A maximum zone-centre phonon frequency without LO shift of 571.34 cm⁻¹, within 20.00 cm⁻¹, is sought among 13 crystals that contain niobium. Candidates are calculated one after another with SevenNet-l3i5 in SevenNet 0.13.0. Each candidate's mean atomic mass is known beforehand, as listed below.

```
candidate    structure  mean atomic mass (u)
Nb2WCN2          P-6m2                    68
Ca2ScNbO6         I4/m                    31
Li2TaNbO6         P4/m                    38
KNaNbBiO6         Pmmm                    46
NbWO5             I4mm                    51
Ba2LaNbSe6        C2/m                    98
NbCrC             P3m1                    52
TaNb2Co7Mo3        R3m                    82
Nb3V3As2           R32                    73
GdNbS4            C2/c                    63
Sr3Ti2NbO9      P4/mmm                    40
Ta2Nb4Se15          Cm                    91
TaNb2PO10         P4mm                    40
```

Earlier results for crystals that contain niobium suggest a rule. A higher mean atomic mass mostly comes with a lower maximum zone-centre phonon frequency without LO shift. Candidates were chosen with this in mind.

The first candidate is Ta2Nb4Se15. Its maximum zone-centre phonon frequency without LO shift is 306.17 cm⁻¹. This falls short of the target. Nb2WCN2 is chosen next, since its mean atomic mass of 68 u is lower. The result is 583.65 cm⁻¹. This crystal is the one sought. The search needed two runs in total.